Calculations with SevenNet-l3i5, run in SevenNet, are used to find the strain along [0001] under uniaxial stress that gives CrB2 (P6/mmm) a uniaxial stress of 1.614 GPa within 0.300 GPa. Runs may be made at -1, -0.5, +0.5 and +1 %. No other settings are possible.

The initial run at -0.5 % gives a value of -1.549 GPa. It is known that more stretching needs more tensile stress. With the current value too low, this points to +0.5 % as the next setting, which gives 1.568 GPa. Since this is within the tolerance, the search is closed, having taken two runs in total.